Finding the pressure that gives GePb3C2 (Cmc2_1) a target lattice parameter b

We search for the pressure at which the lattice parameter b of GePb3C2 (Cmc2_1) reaches 24.13 Å within 0.03 Å, computing each run with PBEsol in CP2K. We restrict the calculations to the settings 0, 2, 4 and 8 GPa, since the setup admits no others.

We begin with a run at 0 GPa. It gives 24.42 Å. So far the value is too high. We know that pressure usually shortens the lattice parameters. The next run therefore uses 2 GPa and returns 24.24 Å.

From a linear estimate through the last two points, the target lies at about 3.2 GPa. At the nearest setting, 4 GPa, we find 24.11 Å. With this result inside the tolerance around the target of 24.13 Å, the search concludes after three runs.